**Looking through crystals that contain arsenic for a given density of states near the Fermi level**

We're looking among 15 crystals that contain arsenic for one with a density of states near the Fermi level of 0.315 states/eV per atom, give or take 0.020 states/eV per atom. Each candidate is calculated with r2SCAN in VASP 6.6.1, one after the other. We took the structures as relaxed with PBE+D3(BJ) and then ran the calculations on them.

For each candidate the mean atomic mass is already available, as listed below.

```
candidate	mean atomic mass (u)
SbAsPN (P3m1)	60
Ga2B3AsN4 (R3m)	30
WAsBr (P-6m2)	113
AsTe3H (R-3)	92
TaSbAs2Cl2 (P-6m2)	87
Ta2AsPS6 (Cm)	66
AlB4As5 (Fmm2)	44
RuWAs2Cl2 (P-6m2)	84
TaSbAs2Cl2 (P3m1)	87
LuAsTe2Se2 (P-6m2)	111
WAs2 (I4/mmm)	111
AsHSe3 (R-3)	63
V2AsPS6 (Cm)	40
TaAs2 (I4/mmm)	110
VSbAs2F2 (P-6m2)	60
```

Earlier results for crystals that contain arsenic show that those with a higher mean atomic mass mostly have a higher density of states near the Fermi level. That gives us a way to choose the next candidate. The first candidate is WAsBr, which gives 0.685 states/eV per atom. We're over the target, so the next candidate should have a lower mean atomic mass. VSbAs2F2 has 60 u, and it comes out at 0.326 states/eV per atom. So this crystal is the match, and the search ends after two runs.